Here the aim was a mean nearest-neighbour distance of 2.38 Å, within 0.03 Å, among 12 crystals that contain aluminium. Each candidate was calculated in turn at the SevenNet-l3i5 level in SevenNet 0.13.0. Each candidate's mean atomic mass, known in advance, appears in the table below.

| candidate | structure | mean atomic mass (u) |
|---|---|---|
| Ti3NbAl2C2 | P3m1 | 39 |
| AlGaPN | Pmm2 | 35 |
| AlNi4Si | P-6m2 | 48 |
| Sr2AlBiO6 | Fm-3m | 51 |
| Al2RhRu | P4/mmm | 64 |
| Al2S3 | R-3c | 30 |
| AlIn2As3 | Imm2 | 80 |
| Al2GaInP4 | R3m | 45 |
| AlGaInBN4 | Pm | 35 |
| Al6CoCu2Ag | P3m1 | 46 |
| NbAlO4 | Cmc2_1 | 31 |
| Al7Ni5Pt2 | P2/m | 62 |

The choice of the next candidate was based on earlier results for crystals that contain aluminium, in which a higher mean atomic mass mostly accompanies a larger mean nearest-neighbour distance.

1. We began with Al6CoCu2Ag, whose mean nearest-neighbour distance comes out as 2.45 Å.
2. Being too high, the value calls for a lower mean atomic mass. For Al2GaInP4, with 45 u, the result is 2.40 Å.

This crystal is therefore the one sought, and the search ended after two runs.